### Screening crystals that contain manganese for a target net spin moment per atom

The search covers 12 crystals that contain manganese, with a target net spin moment per atom of 1.00 μB and a tolerance of 0.06 μB. The net spin moment per atom of one candidate at a time is calculated with PBE in the unnamed code. The calculations used structures previously relaxed with PBEsol.

The density of states near the Fermi level of each candidate is known from earlier calculations and is listed below.

```
candidate    structure  DOS within 0.2 eV of the Fermi level (states/eV per atom)
MnFeNi6          Fm-3m                                                       0.75
MnGaFeAs          P2_1                                                       0.63
MnGaNi2        Heusler                                                       0.68
BaMnSn2         I4/mmm                                                       0.81
Mn3Au2PtSb3       P3m1                                                       0.31
LaMnZn2         P4/mmm                                                       0.77
Mn7Co             Cmmm                                                       1.53
Mn3PtRu2Sb3       P3m1                                                       0.66
Mn3Co2PtSb3       P3m1                                                       0.43
Mn3Ni2PtSb3       P3m1                                                       0.25
Mn3Cu2PtSb3       P3m1                                                       0.39
BaMnGe2         I4/mmm                                                       0.70
```

As a guide, earlier data on crystals that contain manganese show that the net spin moment per atom is mostly smaller for those whose density of states near the Fermi level is higher. The first candidate is Mn3Au2PtSb3, with a calculated net spin moment per atom of 1.52 μB. Too high. Moving to a higher density of states near the Fermi level, the next candidate is Mn3PtRu2Sb3 (0.66 states/eV per atom), with a result of 0.99 μB. This matches the target within the tolerance, so this crystal is the one sought.